For Mg2Zn2SeS3 (P3m1), the biaxial strain in the (0001) plane giving a volume per atom of 22.1 Å³ within 0.1 Å³ is located with PBEsol calculations in VASP. The settings available for runs are limited to -1.6, -0.8, 0, +0.8 and +1.6 %.

The calculation at 0 % yields 21.7 Å³.

It is known that stretching a crystal usually gives it more volume. With the current value too low, +1.6 % was therefore chosen next, and 22.1 Å³ was obtained.

The target of 22.1 Å³ is thus met within the tolerance, and the search is concluded after two runs.